## Screening crystals that contain iron by density of states near the Fermi level

Our task is to find, among 10 crystals that contain iron, a crystal with a density of states near the Fermi level of 0.152 states/eV per atom, within 0.030 states/eV per atom. Each candidate gets its own r2SCAN calculation in VASP.

We know the mean nearest-neighbour distance of every candidate from earlier calculations. The table shows them.

```
candidate,mean nearest-neighbour distance (Å)
AlInFe4B4 (Cmmm),2.0213
Fe2Ni (I4/mmm),2.4949
Fe4Co3Pd (Cmmm),2.4677
ThFe2H2 (P6/mmm),2.0340
FeSe (rock salt),2.6238
FeS (rock salt),2.4983
CaFe2P2 (I4/mmm),2.3509
BaFe2P2 (I4/mmm),2.4155
GaFe2Pt (F-43m),2.5812
AlFe3 (Fm-3m),2.5034
```

For crystals that contain iron, earlier results tell us something useful: when the mean nearest-neighbour distance is larger, the density of states near the Fermi level is mostly higher too. So we let the mean nearest-neighbour distance steer the search.

We start with FeSe, and its density of states near the Fermi level comes out at 1.606 states/eV per atom. Too high. We move to a smaller mean nearest-neighbour distance and take AlInFe4B4, whose mean nearest-neighbour distance is 2.0213 Å. It gives 0.170 states/eV per atom. That is the one we want, so we stop the search after two runs.